**Ge3N4 (P6_3/m): the biaxial strain in the (0001) plane that gives a chosen mean nearest-neighbour distance**

The mean nearest-neighbour distance of Ge3N4 (P6_3/m) should reach 1.8311 Å within 0.0009 Å. The biaxial strain in the (0001) plane is varied to find the point. Method: PET-OMAD-S, program: UPET. Calculations can be done for -1, -0.5, 0, +0.5 and +1 % and for no other settings.

Starting point: 0 %. Result: 1.8357 Å. Current value: too high. Since stretching a crystal usually moves its atoms apart, the search moves toward −1 %. The run at −1 % gives 1.8267 Å.

By a straight line through the last two results, the target lies near −0.51 %. −0.5 % is the closest setting available. It yields 1.8311 Å. The target was 1.8311 Å. This result is within the tolerance. No further runs are needed.